Adjusting biaxial strain in the (100) plane to reach a target volume per atom in ZrNiSi2 (Pmn2_1)

At which biaxial strain in the (100) plane does the volume per atom of ZrNiSi2 (Pmn2_1) come to 14.25 Å³, to within 0.02 Å³? This question is addressed through SevenNet-0 calculations carried out in SevenNet. It should be noted that results can be obtained only at -1.5, -0.75, 0, +0.75 and +1.5 %.

The initial run was made at 0 % and produced 14.43 Å³. It is established that stretching a crystal usually gives it more volume. Given that the value so far is too high, the next setting to examine is −0.75 %, and its result is 14.34 Å³.

A straight line through the last two runs reaches the target at about −1.50 %. The nearest available setting is −1.5 %, which gave 14.25 Å³. The search is therefore complete, having required three runs in total.